Finding the biaxial strain in the (0001) plane at which HfTi4C2N3 (R3m) reaches a given density

Using PET-OMat-S in UPET, we search for the biaxial strain in the (0001) plane at which the density of HfTi4C2N3 (R3m) lies within 0.01 g/cm³ of 7.11 g/cm³. The setting cannot be varied freely here, because results can be obtained at -1, -0.5, 0, +0.5 and +1 % and at no other values.

Our first run is made at 0 %, and it gives 7.01 g/cm³. So far the value is too low. Since stretching a crystal usually lowers its density, the next setting should lie on the side that corrects this, and we therefore try -0.5 %, which gives 7.06 g/cm³. From a linear estimate through the last two runs, the target should lie near -1.00 %. The closest setting on offer is -1 %, which gives 7.11 g/cm³. Since this is close enough to the target of 7.11 g/cm³, no further runs are needed.

To close the exercise, the table below summarizes each run in the sequence in which it was made.

```
strain (%)  density (g/cm³)
0                      7.01
-0.5                   7.06
-1                     7.11
```